The aim is to find the biaxial strain in the (0001) plane at which Na3Sb (P6_3/mmc) has a mean nearest-neighbour distance of 3.1035 Å (tolerance 0.0030 Å). Calculations were run with r2SCAN in GPAW. The available settings are limited to -2, -1, 0, +1 and +2 %.

Starting at 0 %, the value obtained is 3.1177 Å.

The value so far is too high. Since stretching a crystal usually moves its atoms apart, the next run used -1 %, which gave 3.1041 Å. The result falls within the tolerance, which completes the search.